Target: an in-plane stress of −1.8 GPa for ZrTe2 (CdI2 type), within 0.2 GPa. Setting: biaxial strain in the (0001) plane. Method: PBE+D3(BJ) in VASP. Calculations are available only at -2, -1, +1 and +2 %.

The search begins at +1 %, with a result of 0.8 GPa. The value so far is too high. Since more stretching needs more tensile stress, the next run uses −2 %. It gives −1.8 GPa. The tolerance is met, and the search ends here.